## Crystals of space group Aem2: selection by volume per atom

The task is to find, among 11 crystals of space group Aem2, one with a volume per atom of 27.24 Å³ to within 0.30 Å³. Candidates are calculated one by one with r2SCAN in VASP. The candidates and their known mean atomic masses are listed here.

```
candidate     mean atomic mass (u)
CdAg2SnSe2S2                 83.62
ZnIn2Se4                     87.27
ZnIn2S4                      60.47
GaH3NF3                      17.97
CdPbAs2                     117.36
GaCuSiSe4                    68.18
CdAg2SnSe4                   95.34
Al2CuAgTe4                   91.97
Cd2SiSnAs4                   83.91
CuAg2AsS4                    60.31
BeCu2SnSe4                   71.34
```

Within crystals of space group Aem2, earlier work shows that a larger volume per atom is mostly found together with a higher mean atomic mass, and candidates are chosen accordingly. The search begins with BeCu2SnSe4, which gives 21.79 Å³. The value lies below the target, so CdAg2SnSe4, whose mean atomic mass of 95.34 u is higher, is calculated next, giving 28.38 Å³. A straight line through the last two results puts the target at a mean atomic mass of about 91.19 u. Of the candidates left, Al2CuAgTe4 comes nearest (91.97 u), and it gives 29.14 Å³. Al2CuAgTe4 does not follow the expected tendency: its result moves away from the target, so factors other than the mean atomic mass play a part. With the result above the target, CdAg2SnSe2S2 follows, having a mean atomic mass of 83.62 u, which is lower. Its result is 26.54 Å³. From the last two results, a linear estimate suggests a mean atomic mass of about 85.87 u. The remaining candidate nearest to this is ZnIn2Se4 (87.27 u), giving 27.45 Å³. This crystal meets the target within the tolerance and is the one sought, found after five runs.